### Share of O replaced by S as a means of fixing the maximum gap near the Fermi level of SrSnO3 (Imma)

Aim: to find the share of O replaced by S at which the maximum gap near the Fermi level of SrSnO3 (Imma) reaches 1.28 eV, within 0.04 eV. Method: TPSS calculations in VASP 6.6.1. The crystal structures had been relaxed beforehand with HSE06. Calculations can be carried out at the following settings only: 0, 2.78, 4.17 and 16.67 %.

The first run is made at 2.78 % and gives 1.86 eV. Too high. To learn which direction lowers it, the next run is at 4.17 %, which gives 1.79 eV. Drawing a straight line through the two latest results puts the target near 14.3 %, so the next run is at 16.67 %. It gives 1.30 eV. The value is within the tolerance, which ends the search after three runs.